Finding a target Young's modulus among crystals that contain cadmium

This search goes through 13 crystals that contain cadmium, calculating the Young's modulus of each in turn with PET-OMat-S in UPET 0.3.1, until one reaches 80.79 GPa within 3.00 GPa. Each candidate's volume per atom, known from earlier calculations, is shown in the table.

| candidate | structure | volume per atom (Å³) |
|---|---|---|
| La4CdS6O | P6_3mc | 22.81 |
| CdCu4O5 | Cm | 12.34 |
| ThLa2Cd3Ir3 | Amm2 | 23.24 |
| MgCd2Se2S | Imm2 | 27.49 |
| Be3Cd3TeS5 | P3m1 | 21.26 |
| HfZnCd | Pma2 | 18.94 |
| CdCo3O4 | P-4m2 | 13.32 |
| TiCdN2 | R-3m | 11.59 |
| MgCdF4 | Cmmm | 13.71 |
| Cd10Te3Se5S2 | Pm | 30.96 |
| ZnCd6HgSe8 | P1 | 29.16 |
| AlCdSbSe | R3m | 29.92 |
| YCd4BiO4 | P4/mmm | 19.14 |

Earlier results for crystals that contain cadmium show that those with a larger volume per atom mostly have a lower Young's modulus. This guides the choice. First up: YCd4BiO4, with a Young's modulus of 62.25 GPa. That is too low, so a crystal with a smaller volume per atom is next: MgCdF4, whose volume per atom is 13.71 Å³. It gives 80.83 GPa. This is the crystal that was looked for. It meets 80.79 GPa, and the search needed two runs.